Memo: strain along [010] under uniaxial stress needed to reach a target volume per atom for Si5Ge3 (Amm2)

Question: at which strain along [010] under uniaxial stress does the volume per atom of Si5Ge3 (Amm2) reach 20.86 Å³, within 0.01 Å³? Calculations with Tersoff in LAMMPS are used to answer it. Only the following settings can be checked: -2.4, -1.6, -0.8 and 0 %.

Starting at 0 % yields 20.95 Å³. So far the value is too high, and stretching a crystal usually gives it more volume. On that basis -1.6 % is next. Outcome: 20.78 Å³. The next setting comes from a straight line through the last two runs, which hits the target at roughly -0.85 %. Nearest available is -0.8 %, with 20.86 Å³. The result meets the target (20.86 Å³) within tolerance. Search complete.